Calculations with mBJ in VASP are used to identify the biaxial strain in the (0001) plane that brings the band gap of NaCrSe2 (R-3m) to 1.659 eV, within 0.010 eV. The calculations rest on crystal structures obtained beforehand by relaxation with r2SCAN. The set of permitted settings comprises 0, +1, +2 and +3 % and nothing beyond these.

The first run, at +2 %, gives 1.828 eV.

The value exceeds the target, but one run gives no indication of the direction to take. A second run at 0 % gives 1.664 eV. The target is thereby reached within the tolerance, and the search closes after two runs.